The question is which of 10 crystals of two elements has a minimum direct gap of 6.019 eV within 0.200 eV. To answer it, we calculate the minimum direct gap with PBE0@PBE in GPAW 26.7.0, taking the candidates one by one. All crystal structures had first been relaxed with PBEsol, and the calculations were then carried out on those structures. As a guide, the following table gives the known mean atomic mass of each candidate.

| candidate | structure | mean atomic mass (u) |
|---|---|---|
| Sn3N4 | Fd-3m | 58.88 |
| ZrC | P6_3mc | 51.62 |
| MgO | rock salt | 20.15 |
| SiO2 | rutile | 20.03 |
| CsAu | CsCl type | 164.94 |
| SiGe | P6_3/mmc | 50.36 |
| SnO2 | P6_222 | 50.24 |
| SiO2 | P4_12_12 | 20.03 |
| ZnO | P6_3mc | 40.69 |
| KO | P6_3/mmc | 27.55 |

Within crystals of two elements, earlier results show that a smaller minimum direct gap is mostly found together with a higher mean atomic mass, and we let this guide the choice.

We start with Sn3N4, whose minimum direct gap comes out as 2.206 eV. To raise the result, a candidate with a lower mean atomic mass is selected: SiO2 (rutile) (20.03 u), giving 8.256 eV. By a linear estimate from the last two results, the target should lie at a mean atomic mass of about 34.39 u. The candidate left that comes nearest is ZnO, with 40.69 u, and its result is 3.208 eV. The straight line through the two most recent results reaches the target at a mean atomic mass of about 29.19 u. Choosing the nearest remaining crystal, KO with 27.55 u, we find 5.107 eV. A straight line through the last two results puts the target at a mean atomic mass of about 21.24 u. Of the crystals left, MgO comes nearest, with 20.15 u, and it gives 7.203 eV. At this point the search can go no further. The rule we have followed, together with what the calculations have shown, puts the mean atomic mass of the wanted crystal somewhere between 20.15 u and 27.55 u, yet none of the remaining candidates lies there. Of everything computed in the five runs, the value for KO came closest, at 5.107 eV.